## Searching crystals that contain palladium for a chosen longitudinal speed of sound

We ask which of 12 crystals that contain palladium has a longitudinal speed of sound of 5.53 km/s, within 0.06 km/s. The longitudinal speed of sound is calculated with PBEsol in VASP 6.6.1, one candidate at a time. As a starting point, the following table gives the volume per atom of each candidate, taken from earlier calculations.

| candidate | structure | volume per atom (Å³) |
|---|---|---|
| ScPd | CsCl type | 17.43 |
| FePd3 | Pmmm | 13.95 |
| AuPdSnSb | P3m1 | 21.30 |
| LiPd | WC type | 13.48 |
| Pd3Pb | Cu3Au type | 16.46 |
| CaPd2Si2 | I4/mmm | 17.07 |
| InPd3 | Cu3Au type | 15.65 |
| PdIrSi2 | Pmm2 | 13.65 |
| MnFeNiPd | P4mm | 12.48 |
| NbPdSi | P-62m | 14.86 |
| PdPtAs4 | P-1 | 19.45 |
| Ni2Pd | CdI2 type | 12.00 |

Within crystals that contain palladium, earlier results link a larger volume per atom to a lower longitudinal speed of sound in most cases, which offers a guide for the search.

We begin with Ni2Pd, for which the calculation gives 5.62 km/s. Since the value is too high, we move to a crystal with a larger volume per atom, namely MnFeNiPd at 12.48 Å³. Its result is 5.52 km/s. With MnFeNiPd at 5.52 km/s, the target is met.